Using GPAW with PBE, I went through 11 films with (010) faces one at a time to find one with an electron affinity of 4.090 eV, within 0.100 eV. All structures come from an earlier relaxation with PBEsol. The table lists the band gap of each candidate, known from previous calculations.

```
candidate,crystal structure,film,band gap (eV)
Cd2SnO4(010),Pbam,14.9 Å,0.548
BiSbSe3(010),Cc,14.9 Å,0.651
ZrHfO4(010),Pmmn,7.1 Å,3.507
Sn2TeS(010),Cm,6.4 Å,0.167
GeSnTe2(010),Cm,6.4 Å,0.408
AlB3As2P2(010),Cm,8.5 Å,0.404
Ga3SbAs2(010),Imm2,18.5 Å,0.563
SrSnO2(010),P2_1/m,8.9 Å,2.003
MgCd3Se2S2(010),Cm,4.2 Å,2.517
Ga2AsN(010),Cm,5.3 Å,1.213
GaCuSeS(010),Cc,7.7 Å,1.320
```

Past results on films with (010) faces point one way. A larger band gap usually comes with a smaller electron affinity, and that helps decide what to try.

The first run is for Cd2SnO4(010): 5.300 eV. Too high. Going to a larger band gap, I picked SrSnO2(010) (2.003 eV), which gives 1.899 eV. The last two results, joined by a straight line, point to a band gap of about 1.066 eV. Among the candidates left, Ga2AsN(010) is nearest, with 1.213 eV, and gives 4.108 eV. So this crystal is the one, and no further candidates need checking.